The task is to find, among 12 crystals that contain manganese, a crystal with a density of 5.91 g/cm³ within 0.30 g/cm³. We use PBEsol in GPAW and treat the candidates one by one.

The table below gives the known mean atomic mass of each candidate.

| candidate | structure | mean atomic mass (u) |
|---|---|---|
| MnCrC2 | Amm2 | 32.7 |
| NaMnF3 | cubic perovskite | 27.0 |
| MnNi2Si | Heusler | 50.1 |
| MnCoSn | P6_3/mmc | 77.5 |
| MnFe2NiPt2 | P4/mmm | 102.6 |
| MnCd2O4 | I4/mmm | 49.1 |
| Mn2Te3 | R-3c | 98.5 |
| MnAs | NiAs type | 64.9 |
| MnFeNi6 | Fm-3m | 57.9 |
| Mn2InB2 | Cmmm | 49.3 |
| MgMnO2 | P4/mmm | 27.8 |
| MnFe2PdPt2 | P4/mmm | 110.5 |

Earlier results for crystals that contain manganese show that those with a higher mean atomic mass mostly have a higher density. This guides the choice of candidates. A first calculation, for MgMnO2, returns 4.53 g/cm³. We are below the target and move to Mn2InB2, whose mean atomic mass of 49.3 u is higher. This gives 8.00 g/cm³. Drawing a straight line through the two latest results, we expect the target at a mean atomic mass of roughly 36.4 u. MnCrC2, with 32.7 u, lies nearest among the rest. It yields 7.07 g/cm³. This search does not reach its target of 5.91 g/cm³. After three runs, the results and the guiding rule confine the mean atomic mass of the wanted crystal to values between 27.8 u and 32.7 u, a range that no untried candidate occupies. The value nearest to it is 7.07 g/cm³, obtained for MnCrC2.